The aim is to find the pressure at which the lattice parameter b of Pd2Ru3Si3Ge2 (Cmmm) reaches 21.21 Å, within 0.01 Å. Calculations with PBEsol in the unnamed plane-wave code answer this. The search is restricted to 0, 1.5, 3 and 4.5 GPa, since runs are possible at these settings alone.

The initial setting is 0 GPa. It gives 21.32 Å.

The value obtained so far was too high. It is known that pressure usually shortens the lattice parameters. The next run therefore used 3 GPa, on the side this points to. It gave 21.21 Å. This result lies within the tolerance, so the search ends here.